We have 8 crystals that contain phosphorus and want one whose band gap is 0.90 eV, give or take 0.06 eV. The band gap is calculated with PBEsol+D3(BJ) in GPAW, one candidate at a time. The crystal structures were relaxed beforehand with r2SCAN. The mean atomic mass is already known for every candidate and is listed below.

| candidate | mean atomic mass (u) |
|---|---|
| AlIn3Sb2P2 (C2) | 84.61 |
| CaBe2P2 (P-3m1) | 24.01 |
| Cs2AuPCl6 (P4/mmm) | 70.65 |
| GaIn2BiP2 (P3m1) | 95.05 |
| Cs3P2BrCl8 (C2/m) | 58.87 |
| Al2Ga6AsP7 (P3m1) | 47.75 |
| Al2In6AsP7 (P3m1) | 64.66 |
| AlGa3P4 (Cm) | 45.01 |

Among crystals that contain phosphorus, a higher mean atomic mass has mostly gone with a smaller band gap in earlier results, so that is our guide here. Starting with Cs2AuPCl6, we get a band gap of 0.00 eV. Since we fell short, the next candidate is Al2Ga6AsP7, whose mean atomic mass is lower at 47.75 u. It comes out at 1.21 eV. A straight line through the last two results puts the target at a mean atomic mass of about 53.62 u. Of the candidates left, Cs3P2BrCl8 comes closest, with 58.87 u, and it gives 2.04 eV. The result for Cs3P2BrCl8 moved away from the target, against the rule of thumb, so the mean atomic mass is not all that matters. We carry on with the search. To bring the value down to the target, we chose a crystal with a higher mean atomic mass, namely Al2In6AsP7 at 64.66 u. The result is 0.88 eV. This crystal meets the target of 0.90 eV, which completes the search.